At what biaxial strain in the (010) plane does Ni3Ag2PdSn2 (Pm) arrive at a volume per atom of 15.50 Å³, give or take 0.01 Å³? The search below answers this with SevenNet-0 calculations in SevenNet. Runs are available at -0.75, 0, +0.75 and +1.5 % and at no other settings.

The search begins at 0 %, where the result is 15.58 Å³. It is known that stretching a crystal usually gives it more volume. Since the value found so far is too high, the search shifts accordingly to -0.75 %, where the result is 15.50 Å³. With 15.50 Å³ at -0.75 %, the target is met, and the search ends after two runs.